Which of the single layers has the wanted electron affinity

There are 8 single layers to choose from. We want one with an electron affinity of 3.6 eV, give or take 0.1 eV. We calculate one candidate at a time with SCAN in GPAW. Before these calculations, the structures had been relaxed with a different method, rev-vdW-DF2.

The table below lists the band gap of each candidate. These values come from earlier calculations.

```
candidate  band gap (eV)
InBr               2.899
PtSnSe4            1.101
BN                 5.245
MoTe2              1.213
BSb                0.464
WTe2               1.193
Ge2SeS             1.480
GeSe               1.249
```

Among single layers, a larger band gap mostly goes with a smaller electron affinity. This is known from earlier results. It guided my choice.

First we calculate Ge2SeS. It gives 3.3 eV. This is too low. So we pick a crystal with a smaller band gap: PtSnSe4, with 1.101 eV. It gives 4.7 eV. A linear estimate from the last two results gives a band gap of about 1.399 eV. GeSe is the closest of the remaining candidates, with 1.249 eV. It gives 3.4 eV. That value is too low. We move to a smaller band gap and take WTe2, whose band gap is 1.193 eV. The result is 3.6 eV. WTe2 meets the target of 3.6 eV with 3.6 eV. This took four runs.